The search covers 12 crystals that contain calcium. For each candidate, UPET 0.3.1 calculates the density with PET-OMat-S. The target is 6.95 g/cm³, with a tolerance of 0.10 g/cm³. Each candidate's mean atomic mass is available before the search starts. The values are as follows.

| candidate | structure | mean atomic mass (u) |
|---|---|---|
| SrCaAsCl | Pmmm | 59.52 |
| CaGa2 | P6/mmm | 59.84 |
| CaZn3Pd2 | Cmmm | 74.84 |
| CaLi3MnAs3 | R-3 | 42.58 |
| CaMg2CdI2N2 | Cmm2 | 60.36 |
| CaMnPb | P4/nmm | 100.74 |
| Ca2SeS | R-3m | 47.80 |
| CaCoF4 | Cmmm | 29.17 |
| CaHfPd10 | P6/mmm | 106.90 |
| CaZn4Pd | Cmmm | 68.00 |
| CaGa2 | Imma | 59.84 |
| CaNi2O4 | Cmcm | 31.64 |

Earlier results cover crystals that contain calcium. They show that a higher mean atomic mass mostly comes with a higher density. The workflow uses this to pick candidates.

1. The first candidate is CaZn4Pd. Its density comes out as 6.34 g/cm³.
2. The value is too low. CaZn3Pd2 is calculated next, because its mean atomic mass of 74.84 u is higher. The result is 6.95 g/cm³.

The calculation for CaZn3Pd2 yields 6.95 g/cm³, which satisfies the target. No further candidates are needed. The search used two runs.